**Which of the crystals of two elements has the required c-axis Drude plasma energy**

Using VASP at the PBEsol level, we looked for a crystal among 12 crystals of two elements whose c-axis Drude plasma energy is 3.69 eV, within 0.20 eV, one calculation at a time. For each candidate, the Fermi velocity from earlier calculations is as follows:

| candidate | structure | mean Fermi velocity (×10⁵ m/s) |
|---|---|---|
| NaCu2 | P6/mmm | 10.1 |
| PtRu3 | P-6m2 | 5.0 |
| ZrAs | wurtzite | 1.6 |
| AlNi3 | P-6m2 | 2.2 |
| FeCo2 | CdI2 type | 2.9 |
| Zn3Ni | P4/mmm | 6.6 |
| VPd3 | I4/mmm | 2.9 |
| AgRu3 | I4/mmm | 3.7 |
| PdPt2 | P-3m1 | 3.5 |
| Ir3Mo | P-6m2 | 4.7 |
| TaAl3 | P4/mmm | 5.9 |
| VAl2 | P6/mmm | 2.4 |

Among earlier results for crystals of two elements, those with a higher Fermi velocity mostly have a higher c-axis Drude plasma energy, which guides the choice here.

Starting with Ir3Mo, we obtain 4.99 eV. That is too high, so next is a crystal with a lower Fermi velocity: VAl2, at 2.4 ×10⁵ m/s. It gives 3.79 eV. This crystal matches the target of 3.69 eV, and the search stops.